We determine the pressure at which the change in volume per atom of Ag (fcc) reaches −4.8 %, within 0.2 %, using PBE+D3(BJ) calculations in VASP 6.6.1. Calculations are available only at 1.5, 3, 4.5 and 6 GPa.

At 1.5 GPa, the first calculation yields −1.3 %. The first run sat at the edge of the available settings and exceeded the target. The search therefore moved inward to 3 GPa, where the result was −2.5 %. The linear estimate from the last two runs places the target near 5.9 GPa. We run at 6 GPa, the closest available setting, and obtain −4.7 %. With this, the search for −4.8 % is complete after three runs.